### Searching among crystals of space group C2 for a chosen band gap

The target is a band gap of 5.0 eV, with a tolerance of 0.2 eV, and the candidates are 9 crystals of space group C2. Their band gap is calculated one by one with PBE in VASP.

Earlier calculations provide the mean nearest-neighbour distance of each candidate, and the table below summarises them.

```
candidate       mean nearest-neighbour distance (Å)
Li2Al2TeSe3                                   2.485
Al2GaP3O12                                    1.581
Al6SbAs2P3                                    2.438
AlGa3In2P6                                    2.419
Sc2Ta2AlGa3Si4                                2.685
Si2SnS6                                       2.179
ZrHfSi2Ge2                                    2.694
Si3CO8                                        1.529
Zr2HfTiN4                                     2.228
```

Among crystals of space group C2, earlier results show that those with a larger mean nearest-neighbour distance mostly have a smaller band gap. This trend guided the choice of candidates.

The first candidate is Zr2HfTiN4, and its band gap comes out as 0.0 eV.

The value falls short of the target, and the search therefore moves to a smaller mean nearest-neighbour distance. For Si3CO8, with a mean nearest-neighbour distance of 1.529 Å, the result is 5.8 eV.

By a linear estimate from the last two runs, the target lies at a mean nearest-neighbour distance of about 1.625 Å. The calculation for the nearest remaining candidate, Al2GaP3O12 with 1.581 Å, gives 5.0 eV.

Since this lies within the tolerance, the crystal in question is the one sought, and the search stops after three runs.